**Finding the pressure at which LiAlSi (half-Heusler) reaches a given change in volume per atom**

At which pressure does LiAlSi (half-Heusler) have a change in volume per atom of −3.59 %, within 0.40 %? The calculations below, done with r2SCAN in VASP, answer this. The available settings for runs are 2.5, 5, 7.5 and 10 GPa, and no others.

I started at 10 GPa, which gives −11.09 %. With the first run at the limit of the range giving a value that was too low, every remaining setting lies on one side of it. Next in line was 7.5 GPa, which gave −8.95 %. The linear estimate from the last two runs is about 1.2 GPa. The closest setting available is 2.5 GPa, giving −3.45 %. That is close enough to −3.59 %, so no further runs are needed.